**A search among crystals that contain tantalum for a crystal with a given formation energy**

This search looks among 13 crystals that contain tantalum for one whose formation energy is −3.1296 eV/atom within 0.1000 eV/atom, calculating candidates one by one with PBE in the unnamed plane-wave code. For each candidate, the mean atomic mass is already available, as shown in the following table.

| candidate | structure | mean atomic mass (u) |
|---|---|---|
| Ta2Ag | Cmmm | 156.6 |
| ZrTa2NbN4 | P3m1 | 75.3 |
| HfTa2Nb2Si5 | R3m | 86.7 |
| ScTaCo2 | P4/mmm | 85.9 |
| Ta5NbCN2 | P1 | 115.3 |
| TaNb4C5 | R-3m | 61.3 |
| Hf2TiTaSi4 | Pmm2 | 87.3 |
| HfTi2TaNb2N6 | Pmm2 | 60.4 |
| Ta3Se2 | Aem2 | 140.2 |
| TaSiGe | I4mm | 93.9 |
| Ba2TaBiO6 | R-3 | 76.1 |
| Zr2HfTaO8 | Amm2 | 55.8 |
| Ta2W3 | Fmmm | 182.7 |

For crystals that contain tantalum, earlier results indicate that the formation energy is mostly higher where the mean atomic mass is higher, and the search made use of this.

The search starts with Ta3Se2, for which the formation energy is −0.5409 eV/atom. Since the result lies above the target, we turn to a crystal with a lower mean atomic mass, namely HfTi2TaNb2N6 (60.4 u), which yields −1.3145 eV/atom. The result is above the target, so Zr2HfTaO8, with a lower mean atomic mass of 55.8 u, is calculated next and gives −3.0986 eV/atom. Since this result lies within the tolerance, the crystal is the one sought, and no further candidates were needed.